Using PBE in GPAW, we search for the pressure at which Mo (bcc) has a mean nearest-neighbour distance of 2.7182 Å, to within 0.0030 Å. Calculations are available only at 0, 5, 10 and 20 GPa.

At 0 GPa, the first calculation yields 2.7359 Å. The value so far is too high. Since pressure usually brings the atoms closer together, the next run used 10 GPa, which gave 2.7033 Å. Drawing a straight line through the last two results gives about 5.4 GPa for the target. At 5 GPa, the nearest setting available, the result is 2.7190 Å. With this, the search for 2.7182 Å is complete after three runs.

All runs are collected in the table below, in the order of execution.

```
pressure (GPa)  mean nearest-neighbour distance (Å)
0                                            2.7359
10                                           2.7033
5                                            2.7190
```